Rh (fcc): matching a target shortest interatomic distance by adjusting the pressure

Our aim is a shortest interatomic distance of 2.666 Å for Rh (fcc), within 0.005 Å. The setting to vary is the pressure, and each run is an r2SCAN calculation in the unnamed plane-wave code. Runs can be done at -2, -1, 0, 3, 7, 15, 30, 50, 75 and 100 GPa, but not at any setting in between or beyond.

The first run, at 0 GPa, gives 2.688 Å. The current result is too high. Given that pressure usually brings the atoms closer together, the setting 50 GPa is the sensible next step, and it yields 2.575 Å.

Drawing a straight line through the last two points puts the target near 9.7 GPa, so we run at 7 GPa, the closest setting available, and get 2.666 Å. That meets the target of 2.666 Å. The search is complete after three runs.